Our task is to find, among 10 crystals of space group Cm that contain sulfur, a crystal whose density is 5.639 g/cm³, within 0.100 g/cm³. Each candidate is calculated in turn with PET-MAD-S 1.6, using UPET 0.3.1. Each candidate's mean atomic mass is already available. The table below collects these values.

| candidate | mean atomic mass (u) |
|---|---|
| KPH2SO3 | 19 |
| In2TeS | 97 |
| Hg7Te5SeS | 154 |
| Cd6TeS5 | 80 |
| Cd3Se2S | 88 |
| Mg4TeS3 | 40 |
| Zn3Cd5Te2Se2S4 | 81 |
| Ge4TeSe2S5 | 61 |
| Zn5Cd5Se8S2 | 79 |
| Cd4Pb4SeS7 | 99 |

We let earlier results for crystals of space group Cm that contain sulfur guide the choice. In those, a higher mean atomic mass mostly came with a higher density.

1. Our first candidate, Zn3Cd5Te2Se2S4, has a density of 5.169 g/cm³.
2. The result is below the target. We therefore try Cd3Se2S, with a higher mean atomic mass of 88 u, and obtain 5.284 g/cm³.
3. The value lies below the target. Moving to a higher mean atomic mass, we calculate Cd4Pb4SeS7, whose mean atomic mass is 99 u, and get 5.650 g/cm³.

The search is finished, since this crystal comes close enough to 5.639 g/cm³. It took three runs.